Using PBE in VASP, we will search for the biaxial strain in the (111) plane at which the band gap of SrH2 (fluorite) comes to 0.90 eV, allowing a deviation of 0.01 eV. In this tutorial, the only settings we can run are -2.4, -1.2, 0, +1.2 and +2.4 %.

To begin, a run at 0 % yields 0.87 eV. Since the result is too low and a single run cannot show the direction, we try −2.4 % next, which gives 0.81 eV. Next, we draw a straight line through the last two points. It meets the target near +1.2 %, so we run at +1.2 %, the closest setting, and get 0.90 eV. This result is close enough to the target of 0.90 eV, and the search stops here after three runs.